Using PET-OMat-S+D3(BJ) in UPET, I look for the biaxial strain in the (11-20) plane at which the mean nearest-neighbour distance of S (P3_121) equals 2.0797 Å, within 0.0005 Å. Runs are available at 0, +0.8, +1.6 and +2.4 % and at no other setting.

My first run, at +2.4 %, gives 2.0867 Å. With the value too high, I look at what we know: stretching a crystal usually moves its atoms apart. This points me to +1.6 %, and that run gives 2.0832 Å.

A straight line through the last two runs reaches the target at about +0.80 %. The nearest setting available is +0.8 %, and it gives 2.0799 Å. That is within the tolerance, which ends the search.